Which of 10 crystals that contain fluorine has an effective hole mass of 0.8 mₑ, within 0.1 mₑ? We calculate the effective hole mass one candidate at a time with PBEsol in GPAW.

From earlier calculations we already know the band gap of every candidate. The table collects these values.

| candidate | structure | band gap (eV) |
|---|---|---|
| K9Te3H2F | P-3m1 | 3.0 |
| In2SnF6 | Fm-3m | 3.1 |
| MgNiF4 | Cmmm | 1.3 |
| LaH2F | P4/mmm | 1.9 |
| Au4PF | P-43m | 0.4 |
| Cs2SiCl2F4 | I4/mmm | 5.4 |
| Tl2BrF | P4/mmm | 1.2 |
| BaCdPF | P4/nmm | 1.0 |
| Ca4H3F5 | P-43m | 4.7 |
| Al4N3F3 | C2 | 3.0 |

Earlier results on crystals that contain fluorine guide the search. In that group, crystals whose band gap is larger mostly have a larger effective hole mass. The first candidate is Au4PF, and its effective hole mass comes out as 0.2 mₑ. Too low, so we turn to a larger band gap and pick BaCdPF (1.0 eV). The result is 0.4 mₑ. A linear estimate from the last two results suggests a band gap of roughly 2.2 eV. The closest remaining candidate is LaH2F (1.9 eV), which yields 0.6 mₑ. We need a larger band gap and take K9Te3H2F, with 3.0 eV. It returns 0.9 mₑ. With this the target 0.8 mₑ is reached, and this crystal is our answer. The search uses four runs.